Using PBE in VASP, I compute the density of one candidate after another among 11 crystals that contain oxygen until one is at 9.77 g/cm³ to within 0.20 g/cm³. The mean atomic mass is already known for every candidate and is listed below.

```
candidate,structure,mean atomic mass (u)
RbLiNb2O6,R3,37.4
MgZnO2,Ama2,30.4
BaEuHfTiO6,F-43m,61.2
TiV3O8,Imm2,27.4
La2PdO4,I4/mmm,64.0
In2CuSnO6,P-6m2,50.8
InHO2,Pmn2_1,37.0
TiSiO4,Cc,23.3
BaZrSnPbO6,P4mm,65.0
LuTaO4,P2_1,70.0
ZnCd4O5,I4/mmm,59.5
```

Among crystals that contain oxygen, a higher mean atomic mass has mostly gone with a higher density in earlier results, so I let that guide the choice.

Candidate 1 is RbLiNb2O6. Result: 3.75 g/cm³.

The result is below the target, so I picked LuTaO4, with a higher mean atomic mass of 70.0 u. Result: 9.88 g/cm³.

Good enough: this crystal meets the target, and it took two runs.